We look among 13 crystals that contain indium for one with an effective electron mass of 0.213 mₑ, within 0.010 mₑ. The effective electron mass is calculated with r2SCAN+D3(BJ) in the unnamed plane-wave code, one candidate after another.

As a starting point, earlier calculations supply the band gap of each candidate, summarised below.

```
candidate      structure  band gap (eV)
YSc2InN4          I4/mmm            1.0
Sc3InN4            P-6m2            1.8
AlInO3               R32            3.3
GaInSeS2          Cmc2_1            2.0
AlGa2In3P6          P31m            1.5
Al3In3SbAs3P2       P31m            1.3
Ga3InSe4            P3m1            1.2
Ga2InN3           Cmc2_1            1.4
GaIn4N5             R-3m            0.8
In8TeSe6S             Cm            0.8
In4TeSeS2           P3m1            0.6
Sc3GaIn2N6            R3            2.0
YInO3                R32            3.3
```

The search is guided by a trend seen in earlier results for crystals that contain indium, namely that those with a larger band gap mostly also have a larger effective electron mass.

We begin with Ga3InSe4, whose effective electron mass comes out at 0.137 mₑ.

Too low. Following the rule of thumb, we move to a larger band gap and calculate GaInSeS2 (2.0 eV), which gives 0.210 mₑ.

This value lies within the tolerance of the target, so this crystal is the one we were looking for.